This entry finds the biaxial strain in the (0001) plane at which the volume per atom of CuCl (wurtzite) reaches 20.84 Å³, within 0.04 Å³. Calculations with GFN1-xTB in tblite 0.8.0 supply each value. Only the settings -1, 0, +1 and +2 % are available for this search.

The initial setting is +2 %, and the result is 21.27 Å³. The value so far is too high. Since stretching a crystal usually gives it more volume, the search moves to +1 %, which gives 21.10 Å³. The step went the right way and stopped short, so the run at 0 %, further along, follows and gives 20.91 Å³. The last step moved the right way but not far enough, so the next run goes further, to −1 %. It gives 20.73 Å³. Between the neighbouring settings −1 % and 0 % the result passes 20.84 Å³, yet neither setting reaches the tolerance. The search reports 0 % as the closest, with 20.91 Å³, and estimates from a straight line that the target lies at about −0.4 %.